This entry identifies which of 12 crystals that contain phosphorus has a band gap of 1.1 eV, within 0.1 eV. It calculates the band gap for one candidate at a time with PBE+D3 in GPAW. The crystal structures come from an earlier relaxation with a different method, PBE.

The table below gives the known mean atomic mass for all candidates.

```
candidate	structure	mean atomic mass (u)
In3AsP2	P3m1	80.22
Ga5In3SbAsP6	Cm	67.23
Ga3InSb2P2	Pm	78.68
AlGaSbP	R3m	62.36
GaInAsP	C2	72.61
MgSiP2	I-42d	28.58
Al2Ga2InAs4P	Cm	63.89
Ga2AsP	P-4m2	61.34
AlInP6O18	P1	23.68
Al4GaInAs4P2	Pmm2	54.51
Ga6SbAs4P	R3	72.56
BaCu2PI	I4mm	84.46
```

Earlier results for crystals that contain phosphorus show that those with a higher mean atomic mass mostly have a smaller band gap. This guides the choice of candidates.

In3AsP2 comes first and gives 0.0 eV.

Too low. A candidate with a lower mean atomic mass follows, namely Al2Ga2InAs4P at 63.89 u, and yields 0.8 eV.

By a linear estimate, the target corresponds to a mean atomic mass of about 57.77 u. Of the candidates left, Al4GaInAs4P2 with 54.51 u comes closest and returns 1.4 eV.

The last two results, joined by a straight line, point to a mean atomic mass of about 59.20 u. Ga2AsP (61.34 u) lies nearest and gives 0.9 eV.

The search ends without a match. The results so far and the rule that guides the search place the wanted crystal at a mean atomic mass between 54.51 u and 61.34 u, but no untried candidate falls in that range. The closest result belongs to Ga2AsP, at 0.9 eV.